Among 14 crystals of space group Cm, which one reaches a formation energy of −0.272 eV/atom within 0.060 eV/atom? The formation energy is calculated for a single candidate at a time, using SevenNet-l3i5+D3(BJ) in SevenNet 0.13.0.

The following table summarises what earlier calculations tell us about the volume per atom of each candidate.

| candidate | volume per atom (Å³) |
|---|---|
| Al3InSbAs3 | 25.828 |
| AlGa2InO6 | 11.337 |
| Zn3CdHg2Se6 | 25.916 |
| WMo2Se3S3 | 18.222 |
| AlInSe3 | 24.056 |
| AlGa2InSb4 | 29.914 |
| Hg3BiSbS2Cl8 | 26.576 |
| Zn3CdHg2S6 | 22.481 |
| GaInO3 | 12.238 |
| Zn3CdHg2O6 | 14.528 |
| Zn3CdHg2Te6 | 31.558 |
| MgCd2HgS4 | 24.660 |
| Y2Sc3AlN6 | 11.945 |
| In6TeSe2S3 | 29.161 |

To choose the next candidate, we rely on a trend seen in earlier results for crystals of space group Cm: a larger volume per atom mostly comes with a higher formation energy.

Starting with In6TeSe2S3, we get −0.500 eV/atom. To bring the result up, we choose Zn3CdHg2Te6, whose volume per atom is larger at 31.558 Å³. The calculation gives −0.276 eV/atom. So this is the crystal in question, and no further candidates need to be checked.